Determination of the pressure at which Sc2Sb2Te3Se3 (Pm) attains a specified density

A value of the pressure is sought for which Sc2Sb2Te3Se3 (Pm) has a density of 6.093 g/cm³, within 0.050 g/cm³. The density is calculated with HSE06+D3 using VASP 6.6.1. The available settings are restricted to 0, 1, 2 and 4 GPa.

The search is begun at 0 GPa, where 5.566 g/cm³ is found. So far the value is too low. It is known that pressure raises the density, and the search is therefore moved to 1 GPa, where 5.794 g/cm³ results.

A linear estimate from the last two results places the target near 2.3 GPa. The closest setting available is 2 GPa, which yields 5.963 g/cm³. The last step went in the right direction but not far enough, so 4 GPa is tried next. It gives 6.231 g/cm³. Although the target of 6.093 g/cm³ lies between the results for the adjacent settings 2 GPa and 4 GPa, both results are outside the tolerance, and the search is closed without a match. The closest value, 5.963 g/cm³, is obtained at 2 GPa. Interpolating linearly between the two results gives about 3.0 GPa for the target.